Here we search for the pressure that gives PbClF (P4/nmm) a volume per atom of 21.1 Å³, within 0.1 Å³, using PET-OMat-S in UPET. Only the settings 0, 1, 2 and 4 GPa are available for runs.

A first run at 1 GPa gives 20.7 Å³. The value is too low. Since pressure lowers the volume per atom, the next setting to try is 0 GPa, which gives 21.1 Å³. This is within the tolerance, so the search stops here.